# Selection from crystals of three elements by band gap

The question was which of 11 crystals of three elements has a band gap of 1.40 eV, within 0.09 eV. The band gap was calculated with WC in GPAW 26.7.0, for one candidate at a time.

Below, each candidate is given with its mean atomic mass, which was known in advance.

| candidate | mean atomic mass (u) |
|---|---|
| ZrCoAs (half-Heusler) | 75.0 |
| TaNbP2 (Imm2) | 84.0 |
| NaMgSb (P4/nmm) | 56.4 |
| BaBeTe2 (R-3m) | 100.4 |
| MnGaPt2 (Heusler) | 128.7 |
| LaCrGe3 (P6_3/mmc) | 81.8 |
| MgZnS2 (P-4m2) | 38.5 |
| AlInO3 (P6_3/mmc) | 38.0 |
| BaAlGe (P-6m2) | 79.0 |
| Mn3AlC (Pm-3m) | 40.8 |
| RbNbO3 (cubic perovskite) | 45.3 |

Among crystals of three elements, earlier results indicate that the band gap is mostly smaller where the mean atomic mass is higher. This served as a guide in the search.

The first candidate taken was TaNbP2, and its band gap came out as 0.00 eV.

To bring the result up, MgZnS2 was taken next, as its mean atomic mass of 38.5 u is lower. It gave 2.52 eV.

By a linear estimate through the last two results, the target lies at a mean atomic mass of about 58.7 u. Among the remaining candidates, NaMgSb is closest, at 56.4 u, and gave 1.06 eV.

A straight line through the last two results puts the target at a mean atomic mass of about 52.2 u. Of the candidates left, RbNbO3 comes nearest (45.3 u), and it gave 1.46 eV.

This crystal is therefore the one that was looked for, and the search was ended there.